Here's the question: at which pressure does the lattice parameter c of NbAlO4 (P-4m2) reach 5.07 Å, to within 0.01 Å? We answer it with PBE calculations in VASP. The runs available to us cover 0, 5, 10 and 20 GPa, and nothing in between.

First we try 0 GPa, which gives 5.22 Å. Here is the reasoning. The value is too high, and pressure usually shortens the lattice parameters. Following that, we pick 5 GPa and get 5.14 Å. Drawing a straight line through these two points, the target falls at roughly 9.4 GPa. We go to 10 GPa, the closest setting we can use, and get 5.07 Å. So we are within the tolerance of the target and can stop here.